Which of 15 films with (11-20) faces comes to a surface energy of 1.29 J/m², within 0.10 J/m², is found by calculating the candidates one after another with r2SCAN in VASP.

The table below gives the mean nearest-neighbour distance for each candidate, taken from earlier calculations.

```
candidate         crystal structure    film  mean nearest-neighbour distance (Å)
ZrBeB(11-20)                  P-6m2   5.1 Å                                2.071
MgGeN2(11-20)                   R3m   6.4 Å                                1.843
TiNbC2(11-20)                  R-3m   4.6 Å                                2.146
MgCdS2(11-20)                   R3m   4.1 Å                                2.389
Cd4Te2SeS(11-20)                R3m   8.8 Å                                2.641
NiIrSi4(11-20)                 R-3m   5.9 Å                                2.319
RbYS2(11-20)                   R-3m   6.1 Å                                2.818
MgHgTeSe(11-20)                 R3m   8.9 Å                                2.630
ZrTiN2(11-20)                  R-3m   4.7 Å                                2.116
MgHgTe2(11-20)                  R3m   6.9 Å                                2.765
Al2O3(11-20)                    R3m   6.0 Å                                1.772
Al4SbAsP2(11-20)                R3m  10.1 Å                                2.393
Na2PtC2(11-20)                P-3m1   6.8 Å                                1.899
GaAlN2(11-20)                  P3m1   7.9 Å                                1.860
VGe2Sb(11-20)                   R3m   3.6 Å                                2.407
```

In earlier results for films with (11-20) faces, the mean nearest-neighbour distance and the surface energy have mostly moved in opposite directions, so that a larger mean nearest-neighbour distance meant a lower surface energy. The search follows this trend.

First in line is Na2PtC2(11-20), with a result of 0.52 J/m².

The result is below the target. Turning to a crystal with a smaller mean nearest-neighbour distance, we pick Al2O3(11-20) (1.772 Å) and get 1.31 J/m².

This result is within the tolerance, and so this crystal is the answer to the search.